# Search among crystals of space group Fm-3m for a target band gap

This section searches 10 crystals of space group Fm-3m for a band gap of 4.17 eV, within 0.20 eV. Calculations are done individually with GPAW, using PBE0@PBE. The calculations were performed on structures previously relaxed with PBE. Candidates and their known mean atomic masses:

\begin{tabular}{lr}
\hline
candidate & mean atomic mass (u) \\
\hline
K2SiF6 & 24 \\
Tl3PBr6 & 112 \\
Cs2SiF6 & 45 \\
Cs2NaLuCl6 & 68 \\
Rb2YAuCl6 & 67 \\
Ba2LaNbO6 & 60 \\
Rb2SiF6 & 35 \\
BaCaZr2O6 & 46 \\
Cs2NaLaCl6 & 64 \\
Cs2NaBiF6 & 61 \\
\hline
\end{tabular}

In earlier results for crystals of space group Fm-3m, mean atomic mass and band gap mostly change in opposite directions. Candidates are chosen accordingly.

For Ba2LaNbO6, the first candidate, the calculated band gap is 5.58 eV.

Since the value is above the target, Rb2YAuCl6 is chosen next for its higher mean atomic mass of 67 u. It yields 4.20 eV.

The crystal therefore matches the target, and no further candidates are needed.